## Screening crystals that contain indium by band gap

This search goes through 14 crystals that contain indium for a band gap of 2.484 eV, within 0.050 eV. r2SCAN+D4 calculations in VASP 6.6.1 treat one candidate at a time. All geometries come from an earlier relaxation with r2SCAN. Candidates with their known mean atomic mass:

```
candidate	mean atomic mass (u)
In3AsP2 (Pmm2)	80.22
GaInSb2 (C222)	107.02
Ga2In3P5 (Imm2)	63.88
Ga2InSb2P (I-4m2)	88.13
GaInS3 (P6_3/mmc)	56.14
RbIn6Au4 (P-6m2)	142.02
GaIn2Te2Se (Immm)	105.59
Al2InSb3 (I-4m2)	89.01
GaIn4BAs3P3 (Cm)	71.46
GaIn3P4 (R3m)	67.26
Ga2In3As5 (Imm2)	85.85
Ga2In3As5 (C2)	85.85
SrIn2Si2 (I4/mmm)	74.69
MgInSiN3 (Cc)	34.87
```

Earlier results for crystals that contain indium suggest that a higher mean atomic mass usually comes with a smaller band gap. The search uses this.

1. Starting with GaIn4BAs3P3 gives 0.560 eV.
2. Since the value is too low, MgInSiN3 is tried next for its lower mean atomic mass of 34.87 u. It gives 2.516 eV.

The result lies within the tolerance, so this is the crystal being sought.